Which biaxial strain in the (0001) plane brings the density of Ti2SiGe (P-6m2) to 4.905 g/cm³, give or take 0.005 g/cm³? The answer comes from PBEsol calculations in VASP. At present, the runs are limited to -2.4, -1.6, -0.8 and 0 %.

First, at 0 %: 4.820 g/cm³. The value so far is too low. Since stretching a crystal usually lowers its density, the next run uses −1.6 %, which gives 4.888 g/cm³.

Moving the same way, only further, the next run is at −2.4 % and gives 4.915 g/cm³. Although the target of 4.905 g/cm³ lies between the results for −2.4 % and −1.6 %, no available setting reaches it within the tolerance. These two settings are neighbours. The closest result belongs to −2.4 %, at 4.915 g/cm³, and interpolating linearly gives about −2.10 % for the target.

In the order in which they were made, the runs described above are as follows.

| strain (%) | density (g/cm³) |
|---|---|
| 0 | 4.820 |
| −1.6 | 4.888 |
| −2.4 | 4.915 |